I searched 15 crystals that contain beryllium for a minimum direct gap of 8.6 eV, with a tolerance of 0.3 eV, calculating one candidate at a time with PBE in Quantum ESPRESSO.

I collected the formation energy of the candidates from earlier calculations in this table:

| candidate | structure | formation energy (eV/atom) |
|---|---|---|
| ZnBeCdS3 | P3m1 | -0.739 |
| Be2Cd2Te3Se | R3m | -0.397 |
| TiBe2GeO6 | R3 | -2.260 |
| ZnBeS2 | P3m1 | -0.884 |
| Zn4BeS5 | I-4m2 | -0.843 |
| LiBeSb | P6_3/mmc | -0.182 |
| LiBeAs | P4/nmm | -0.489 |
| BeCd2HgSe4 | Pm | -0.508 |
| Be4CdTeS4 | R3m | -0.710 |
| BeF2 | P3_121 | -3.258 |
| BeF2 | rutile | -2.948 |
| BeSe | wurtzite | -0.792 |
| LiBeBi | P4/nmm | -0.039 |
| La2BeSnO6 | R-3 | -2.593 |
| ZnBeSe2 | P3m1 | -0.699 |

Earlier results for crystals that contain beryllium suggest that the minimum direct gap is mostly smaller when the formation energy is higher. That guided my choice.

1. I started with Zn4BeS5, which gives 2.4 eV.
2. That is too low. The next candidate has a lower formation energy. It is BeF2 (P3_121), at -3.258 eV/atom, and it gives 8.4 eV.

That matches 8.6 eV, so this is the crystal I was after, found in two runs.